The question here is at which pressure the lattice parameter c of TaSe2 (R3m) reaches 18.771 Å, within 0.070 Å. We answer it with r2SCAN+D3(BJ) calculations in GPAW. Runs can be done at 0, 2, 4, 6 and 8 GPa, but not at any setting in between or beyond.

A first calculation at 6 GPa yields 18.120 Å. The value we have is too low, and we know that pressure usually shortens the lattice parameters. That points us to 4 GPa. This run gives 18.378 Å. The change helped, just not enough, so we push on to 2 GPa. The result there is 18.726 Å. This result is close enough, so no further runs are needed.